The search described here concerns the biaxial strain in the (11-20) plane at which the mean nearest-neighbour distance of MoB2 (P6_3/mmc) attains 1.983 Å, allowing a deviation of 0.002 Å. It relies on calculations with PET-OMat-S, run in UPET. Calculations can be performed only at the following settings: 0, +1.5, +3 and +4.5 %.

At 0 %, the first run produces a value of 1.956 Å. It is known that stretching a crystal usually moves its atoms apart. As the value at this stage is too low, the search proceeds to +3 %, which gives 1.982 Å. The value falls within the accepted tolerance, which brings the search to an end after two runs.